**Selecting bismuth-doped crystals by substitution energy**

The target is a substitution energy of 8.9 eV, within 0.3 eV, among 10 bismuth-doped crystals. Each candidate is calculated in turn with PBE, using Quantum ESPRESSO 7.5. Known values of the distance to the site's neighbours from earlier calculations are collected for all candidates here.

| candidate | crystal structure | defect | mean distance to neighbours (Å) |
|---|---|---|---|
| TiN | rock salt | Bi-doped, cell of 32 atoms | 2.2913 |
| CoNi2S4 | I4_1/amd | Bi-doped, cell of 28 atoms | 2.5951 |
| MoS2 | – | Bi-doped, sheet, cell of 36 atoms | 2.7023 |
| Cd4Hg2Se5S | P3m1 | Bi-doped, cell of 36 atoms | 2.8876 |
| Cd2TeSe | P3m1 | Bi-doped, cell of 36 atoms | 2.8802 |
| Sn5C3 | P-43m | Bi-doped, cell of 32 atoms | 2.7450 |
| AuPtSn4 | R-3m | Bi-doped, cell of 24 atoms | 3.1921 |
| HfSi2SnO8 | I-4m2 | Bi-doped, cell of 48 atoms | 2.3228 |
| CdSnS3 | R-3 | Bi-doped, cell of 30 atoms | 2.7845 |
| Hf3TiO8 | I-42m | Bi-doped, cell of 24 atoms | 2.3486 |

Among bismuth-doped crystals, a larger distance to the site's neighbours has mostly gone with a lower substitution energy in earlier results, and the search uses this to choose.

1. Bi-doped Cd2TeSe comes first. Its substitution energy is 1.8 eV.
2. With the result too low, Bi-doped TiN is chosen for its smaller distance to the site's neighbours of 2.2913 Å. It returns 8.9 eV.

After two runs, Bi-doped TiN is found to meet the target with a result of 8.9 eV.